To find a band gap of 4.374 eV within 0.200 eV among 9 crystals of three elements, the candidates are calculated one by one with HSE06 in VASP. Structural relaxation preceded these calculations and was performed with LDA. For all candidates, the mean atomic mass is already available, as listed below.

\begin{tabular}{lr}
\hline
candidate & mean atomic mass (u) \\
\hline
ZrSiS (P4/nmm) & 50.5 \\
GaAl3N4 (P-43m) & 25.8 \\
Al3BN4 (P-43m) & 18.5 \\
Li2CuBi (Heusler) & 71.6 \\
Mg3Cd5S8 (Pm) & 55.7 \\
Al2CS (P3m1) & 24.5 \\
Hf3TiO8 (Pmmm) & 59.3 \\
AlInO3 (R32) & 38.0 \\
HfTiO4 (Pc) & 48.4 \\
\hline
\end{tabular}

Within crystals of three elements, earlier results link a higher mean atomic mass to a smaller value of band gap in most cases. The candidates are chosen accordingly.

Starting with GaAl3N4, the band gap is found to be 4.679 eV.

This result is too high, so the next candidate has a higher mean atomic mass: AlInO3, with 38.0 u. It gives 4.422 eV.

With this result the search for a crystal matching 4.374 eV is complete.